## Searching crystals of space group Immm for a crystal with the wanted volume per atom

You want to know which of 13 crystals of space group Immm comes to a volume per atom of 28.35 Å³, give or take 0.70 Å³. I work through them one at a time with PBE in VASP.

The mean atomic mass is known for all candidates, as listed below.

| candidate | mean atomic mass (u) |
|---|---|
| Ti2NbVO8 | 31 |
| Co2Ir | 103 |
| TbAl6Co6 | 52 |
| Hf3TiO8 | 59 |
| Pr2TbFe3Ru8 | 101 |
| Ti3CN2 | 31 |
| Er6Ni2Sn | 138 |
| TiGe3O8 | 33 |
| Sc6InN7 | 34 |
| SrNi2P2 | 53 |
| KNa2Cl3 | 32 |
| Y2ScSb3 | 98 |
| SnBi2Se3 | 129 |

Earlier results for crystals of space group Immm show that those with a higher mean atomic mass mostly have a larger volume per atom, and I use that to guide the choice.

TbAl6Co6 goes first, at 13.61 Å³.

The result falls short, so a crystal with a higher mean atomic mass comes next. For SnBi2Se3 (129 u) I get 28.37 Å³.

It falls within the tolerance, so this crystal is the one, found after two runs.